Biaxial strain in the (001) plane as a means of setting the strain normal to the plane of In2Au (antifluorite)

This page records a search for the biaxial strain in the (001) plane that brings the strain normal to the plane of In2Au (antifluorite) to 1.1 % (tolerance 0.1 %), using PBEsol+D3(BJ) as implemented in VASP. Calculations are available only at -1, -0.5, +0.5 and +1 %.

The first run, at -0.5 %, gives 0.5 %. The result up to this point is too low. Given that a crystal that is stretched in a plane usually gets thinner across it, the setting -1 % is taken next, and it gives 1.1 %. This result is close enough to the target, within the stated tolerance, and the search ends at this point.